# Finding the biaxial strain in the (010) plane that gives I2O5 (P2_1/c) a set density

PBEsol calculations in the unnamed code are used to find the biaxial strain in the (010) plane at which I2O5 (P2_1/c) has a density of 5.34 g/cm³, to within 0.02 g/cm³. Calculations can be done at -3, -1.5, 0, +1.5 and +3 % only.

Run 1 at +1.5 % yields 5.14 g/cm³. So far the result is too low. Because stretching a crystal usually lowers its density, the search moves to -1.5 %. The result there is 5.35 g/cm³. This meets the target within the tolerance, and no further runs are needed. Interpolated, the setting for exactly 5.34 g/cm³ is about -1.36 %.